**Screening of films that contain phosphorus for a given ionisation energy**

Calculations with rev-vdW-DF2 in CP2K were used to find which of 10 films that contain phosphorus has an ionisation energy of 5.446 eV, within 0.020 eV. We calculated one candidate at a time. Before these calculations, the structures were relaxed with PBE, which is a different method.

The following table reports, for each candidate, the band gap obtained in earlier calculations.

```
candidate          crystal structure    film  band gap (eV)
In5As3P2(11-20)                  R3m   8.6 Å            0.9
GaP(10-10)                  wurtzite  13.5 Å            1.3
Ga4InAs2P3(11-20)                R3m   8.0 Å            1.2
RuP4(001)                        P-1  11.7 Å            0.2
AlBPN(11-20)                    P3m1   6.3 Å            2.0
AlInAsP(11-20)                  P3m1   8.2 Å            1.4
SrIn2P2(11-20)              P6_3/mmc   8.3 Å            0.3
InBP2(11-20)                     R3m   7.4 Å            0.6
AlIn2AsP2(010)                  Imm2  12.4 Å            1.1
Ga5AsP4(010)                      Cm   3.9 Å            1.8
```

The search is guided by a trend seen in earlier results for films that contain phosphorus. In these, a larger band gap is mostly accompanied by a higher ionisation energy. InBP2(11-20) was calculated first and gave an ionisation energy of 5.194 eV. To raise the result, the next candidate needed a larger band gap. In5As3P2(11-20), with 0.9 eV, gave 5.163 eV. In5As3P2(11-20) did not follow the rule of thumb, since its result lay further from the target. The band gap is thus only a partial guide. Since the value was below the target, we chose a crystal with a larger band gap. The choice was GaP(10-10), at 1.3 eV, which gave 5.295 eV. The last two results define a straight line that reaches the target at a band gap of about 1.8 eV. The nearest remaining candidate, Ga5AsP4(010) with 1.8 eV, gave 5.550 eV. Drawing a straight line through the last two results gives a band gap of about 1.6 eV for the target. We chose AlInAsP(11-20), at 1.4 eV, and obtained 5.439 eV. It is therefore the crystal that was looked for. The search required five runs.